Control of mean nearest-neighbour distance in Ga4SbAs3 (Cm) by strain along [001] under uniaxial stress

This study identifies, by calculation, the strain along [001] under uniaxial stress required for the mean nearest-neighbour distance of Ga4SbAs3 (Cm) to equal 2.477 Å within 0.001 Å. All runs use HSE06 as implemented in the unnamed code. The search is restricted to the discrete settings -1.5, 0, +1.5 and +3 %.

An initial run at 0 % yields 2.486 Å. The present value is too high. Because stretching a crystal usually moves its atoms apart, the appropriate next setting is -1.5 %, and this yields 2.477 Å. Agreement with 2.477 Å is thus achieved within the tolerance, concluding the search after two runs.